**Finding the biaxial strain in the (100) plane at which ZrTiSe4 (P2/m) reaches a given strain normal to the plane**

ZrTiSe4 (P2/m): which biaxial strain in the (100) plane gives a strain normal to the plane of 0.42 %, to within 0.08 %? Calculations with r2SCAN+D3(BJ) in VASP 6.6.1 should answer this. The available settings are -1.5, -0.75, +0.75 and +1.5 %. No runs are possible between or beyond them.

Run 1, at +0.75 %, gives -0.40 %. -0.75 % next, because the value is too low and a crystal that is stretched in a plane usually gets thinner across it. Result: 0.40 %. Inside the tolerance, so search finished. Total: two runs.